### Adjustment of pressure to reach a specified lattice parameter b for Si5Ge2 (Cm)

This search addresses the pressure at which Si5Ge2 (Cm) attains a lattice parameter b of 3.8581 Å (tolerance 0.0020 Å), using GPAW 26.7.0 at the PBEsol level. Only the settings 0, 1, 2 and 3 GPa were accessible to the calculations.

The search is started at 0 GPa, where 3.8996 Å is obtained. The current value was too high. Given that pressure usually shortens the lattice parameters, a run at 2 GPa was carried out, and 3.8716 Å was found.

From a straight line through the two most recent results, the target is expected at about 3.0 GPa. At 3 GPa, the nearest available setting, 3.8586 Å is obtained. With 3.8586 Å at 3 GPa, the target is reached. In total, three runs were required.

The runs are summarized below in chronological order.

| pressure (GPa) | b (Å) |
|---|---|
| 0 | 3.8996 |
| 2 | 3.8716 |
| 3 | 3.8586 |